We have 11 crystals that contain zirconium and want the one with a formation energy of -1.9402 eV/atom, allowing 0.1000 eV/atom. The formation energy is calculated with PBEsol in VASP for one candidate at a time.

The table below lists the volume per atom for each candidate, taken from earlier calculations.

| candidate | volume per atom (Å³) |
|---|---|
| Zr2VN3 (I4/mmm) | 10.973 |
| ZrNb5CN5 (P3m1) | 10.733 |
| Zr3Ta2 (P3m1) | 20.304 |
| ZrNbGe2O6 (P4/mmm) | 13.127 |
| Zr2InCuAu (Cmmm) | 18.798 |
| SrZrO3 (Cmcm) | 13.754 |
| Ba2Zr2Ni3O8 (I4/mmm) | 13.571 |
| Zr2TiGeO8 (I-4) | 10.515 |
| Sr3ZrHfSnO9 (Amm2) | 13.756 |
| ZrTaIr2Si2 (Pmn2_1) | 15.146 |
| ZrIn (Pnma) | 22.570 |

Earlier results tell us something useful here: among crystals that contain zirconium, the formation energy is mostly higher when the volume per atom is larger. The choice of candidates follows this trend.

First we calculate ZrIn and obtain -0.2420 eV/atom. We need a lower result, which points to a smaller volume per atom. ZrTaIr2Si2, with 15.146 Å³, gives -1.0111 eV/atom. The value is too high, so we choose ZrNbGe2O6, which has a smaller volume per atom of 13.127 Å³. The calculation gives -1.9739 eV/atom. That is close enough to the target of -1.9402 eV/atom, so the search ends with this crystal after three runs.